Here we're looking for the strain along [100] under uniaxial stress that gives Ni3Sn4 (C2/m) a mean nearest-neighbour distance of 2.5784 Å, within 0.0006 Å. The calculations are done with r2SCAN in the unnamed code. We can only run it at -3.6, -2.4, -1.2 and 0 %, so those are the settings to pick from.

Our first run is at -3.6 %, and it comes out at 2.5732 Å.

We know that stretching a crystal usually moves its atoms apart. With the current value too low, the sensible next step is -1.2 %, and that gives 2.5825 Å.

The linear estimate from the last two runs puts the target at about -2.3 %. At -2.4 %, the nearest option, we get 2.5785 Å.

This result meets the target within the tolerance, and with three runs made, we're finished.

The table below lists every run described so far, in the order it was made.

```
strain (%)  mean nearest-neighbour distance (Å)
-3.6                                     2.5732
-1.2                                     2.5825
-2.4                                     2.5785
```